We ask which of 8 crystals that contain iron has an orbital moment of the most magnetic element of 0.04 μB, within 0.01 μB. The orbital moment of the most magnetic element is calculated with LDA in GPAW 26.7.0, one candidate at a time.

As a starting point, the following table gives the maximum atomic spin moment of each candidate, taken from earlier calculations.

```
candidate              max. spin moment of an atom (μB)
MnFe (CsCl type)                                  1.575
Fe2CoGe (F-43m)                                   2.488
Ti2MnAl2FePt2 (P-4m2)                             0.953
FePt (P4/mmm)                                     2.680
FeNi (P4/mmm)                                     2.277
FeCu (P4/mmm)                                     2.243
MnFe2Co (P4/mmm)                                  2.017
MnFe3Co2 (P-3m1)                                  2.362
```

For crystals that contain iron, earlier results indicate that the orbital moment of the most magnetic element is mostly higher where the maximum atomic spin moment is larger. This relation helps in choosing which candidate to try.

Starting with FeNi, we obtain an orbital moment of the most magnetic element of 0.07 μB.

As the value is too high, the next candidate should have a smaller maximum atomic spin moment. For MnFe2Co, with 2.017 μB, the calculation gives 0.06 μB.

From a linear estimate based on the last two results, the target should lie at a maximum atomic spin moment near 1.497 μB. The nearest remaining candidate, MnFe at 1.575 μB, gives 0.04 μB.

With MnFe at 0.04 μB, the target is met.